Matching a wanted density of states near the Fermi level within films that contain titanium: a computational search

Which of 13 films that contain titanium has a density of states near the Fermi level of 1.180 states/eV per atom, within 0.030 states/eV per atom? We calculate the density of states near the Fermi level one candidate at a time with PBE in the unnamed plane-wave code.

The table below lists the mean nearest-neighbour distance for every candidate, taken from earlier calculations.

```
candidate	crystal structure	film	mean nearest-neighbour distance (Å)
Ti2AlPt(110)	–	8 Å, Pt at the surface	2.6872
TiSe(001)	Pnma	9.4 Å	2.5383
ZrTiC2(110)	P4/mmm	20.5 Å	2.2287
TiVSi4(010)	Amm2	3.5 Å	2.4512
Ti2AlPt2Si3(010)	–	9 Å, Al at the surface	2.4469
TiTaAlC(10-10)	P-3m1	5.3 Å	2.2676
TiFeB2(110)	Pmn2_1	8.0 Å	1.9575
Ti3CoPd2Ge3(010)	Amm2	11.5 Å	2.5144
Zr3TiN2(010)	Amm2	11.5 Å	2.1771
Ti2O(10-11)	CdI2 type	11.4 Å	2.0950
TiMo(010)	Cmmm	11.7 Å	2.6797
TiV4Si3(101)	I4/mcm	8.5 Å	2.4594
TiTaAl8(110)	P2/m	10.2 Å	2.7023
```

We are guided by a trend from earlier results for films that contain titanium: a larger mean nearest-neighbour distance mostly comes with a higher density of states near the Fermi level.

We start with TiTaAlC(10-10), which gives 0.720 states/eV per atom.

The value is too low, and TiMo(010), having a larger mean nearest-neighbour distance of 2.6797 Å, is therefore examined. It gives 1.234 states/eV per atom.

The value is above the target. The next candidate should have a smaller mean nearest-neighbour distance. TiSe(001) has 2.5383 Å, and it gives 1.162 states/eV per atom.

This crystal is the one we were looking for, and the search ends here after three runs.